The question is which of 10 crystals of three elements has an elastic constant C12 of 119 GPa, within 4 GPa. It is answered by calculating the elastic constant C12 of the candidates one by one, with MACE-MPA-0 in MACE. The volume per atom of each candidate is known from earlier calculations and is listed in the following table.

```
candidate     structure  volume per atom (Å³)
Si8SnC              R3m                 19.79
Co2NiPd           P-6m2                 12.28
MgHfO3              R3c                 11.65
BaSrO4             I422                 15.63
ZrTaC              P3m1                 15.12
CuPdSn2           P-3m1                 20.08
CdSnO3              R3m                 13.92
FeSiAs     half-Heusler                 14.02
ZrTa2Si3          P-3m1                 17.43
CoNi2Cu2            R3m                 11.29
```

For crystals of three elements, the volume per atom and the elastic constant C12 have mostly moved in opposite directions in earlier results: a larger volume per atom went with a lower elastic constant C12. The next candidate is chosen on this basis.

The search is started with CuPdSn2. Its elastic constant C12 comes out as 80 GPa.

This result is too low, so a crystal with a smaller volume per atom is chosen next: ZrTa2Si3, whose volume per atom is 17.43 Å³. It gives 43 GPa.

The rule of thumb does not hold for ZrTa2Si3: its result has moved away from the target. Other factors besides volume per atom must play a part, and the search is continued. A smaller volume per atom should bring the value up, so MgHfO3 is chosen, with 11.65 Å³. Its result is 109 GPa.

The result lies below the target. For this reason CoNi2Cu2 is taken next, as its volume per atom is smaller (11.29 Å³). A value of 122 GPa is obtained.

With this crystal the target is reached, so no further candidates need to be calculated.